The biaxial strain in the (0001) plane that gives NbVC2 (P-6m2) a chosen mean nearest-neighbour distance

The task is to find a biaxial strain in the (0001) plane for NbVC2 (P-6m2). At that biaxial strain in the (0001) plane, the mean nearest-neighbour distance should be 2.1020 Å, within 0.0010 Å. Calculations with PBEsol in VASP answer this. The settings at which a calculation may be performed are restricted to -3, -2, -1 and 0 %.

The search begins at 0 %. There the value is 2.1142 Å.

So far the result was too high. It is known that stretching a crystal usually moves its atoms apart. That pointed to -2 % as the next setting. The run gave 2.1021 Å.

The target is met within the tolerance. That ends the search after two runs.